### Screening crystals that contain lithium by band gap

Task: among 13 crystals that contain lithium, find one with a band gap of 2.75 eV, within 0.20 eV. Each candidate is calculated separately with PBE in CP2K. Structures were not relaxed with the method used here but earlier, with LDA. Each candidate's mean atomic mass is given below. It does not need to be calculated:

| candidate | mean atomic mass (u) |
|---|---|
| Li2MoSnO6 (R-3) | 32 |
| Li2NiAs2 (Cmcm) | 44 |
| LiInTeO (Pmm2) | 66 |
| NaLiTa2O6 (R3) | 49 |
| Li8GeO6 (P6_3cm) | 15 |
| LiCdNi4Au2 (Pmmm) | 94 |
| Li8SnO6 (P6_3cm) | 18 |
| LiCdAu2Pd4 (Pmmm) | 117 |
| LiBiO3 (R-3c) | 53 |
| Li8SiO6 (P6_3cm) | 12 |
| LiPSe2 (Cm) | 49 |
| Li2TaNbO6 (C2) | 38 |
| Li2TeO3 (Cc) | 32 |

In earlier results for crystals that contain lithium, crystals with a higher mean atomic mass mostly show a smaller band gap. That is the rule used here to select candidates.

1. As a first candidate, LiBiO3 gives 0.77 eV.
2. Too low. A lower mean atomic mass is needed, so Li8SnO6 (18 u) is next, giving 2.76 eV.

The search among the candidates therefore ends with this crystal, whose result lies within the tolerance.